## Memo: substitution energy requirement and candidate selection among gold-doped crystals

Using VASP with PBEsol, 10 gold-doped crystals are screened one at a time for a substitution energy of 3.146 eV, within 0.200 eV.

Known values of the distance to the site's neighbours, from earlier calculations, are as follows.

```
candidate  crystal structure                      defect  mean distance to neighbours (Å)
MgCd4O5                 C2/m  Au-doped, cell of 30 atoms                             2.35
Pt2Si                 I4/mmm  Au-doped, cell of 24 atoms                             2.72
NiF2                P4_2/mnm  Au-doped, cell of 24 atoms                             2.21
PtSn               NiAs type  Au-doped, cell of 32 atoms                             2.79
Al2O3                   R-3c  Au-doped, cell of 40 atoms                             2.13
PdPtSi                  C2/m  Au-doped, cell of 24 atoms                             2.71
Co3NiSi4                  R3  Au-doped, cell of 32 atoms                             2.62
NaPd3                 I4/mmm  Au-doped, cell of 32 atoms                             2.81
Mg2ZnO3                P-3m1  Au-doped, cell of 24 atoms                             2.30
Al2CoO4               spinel  Au-doped, cell of 28 atoms                             2.12
```

Among gold-doped crystals, a larger distance to the site's neighbours has mostly gone with a lower substitution energy in earlier results, and the search uses this as a guide.

A first calculation for Au-doped NaPd3 returns -0.460 eV. That is too low, so a crystal with a smaller distance to the site's neighbours is next: Au-doped MgCd4O5, with a distance to the site's neighbours of 2.35 Å. It gives 3.169 eV. This is the crystal the search was looking for, so it ends here.